### Finding the share of La replaced by Lu at which LaS (rock salt) reaches a target volume per atom

For LaS (rock salt), we look for the share of La replaced by Lu that brings the volume per atom to 21.30 Å³, within 0.30 Å³. The runs are done with PBEsol in VASP 6.6.1. Runs can only be done at 0, 25, 50, 75 and 100 %. Nothing in between is available.

A first run at 100 % gives a value of 18.76 Å³. Run 1 was at an end of the available range. The value was too low. The search continues on the one remaining side. Setting 50 % gives 21.83 Å³.

Between 50 % and 100 % the value crosses the target, so 75 % is tried next, giving 20.36 Å³. Settings 50 % and 75 % are neighbours, and their results enclose 21.30 Å³. Both miss the tolerance. The best available choice is 50 %, giving 21.83 Å³, while a straight line between the two results crosses the target at about 59 %.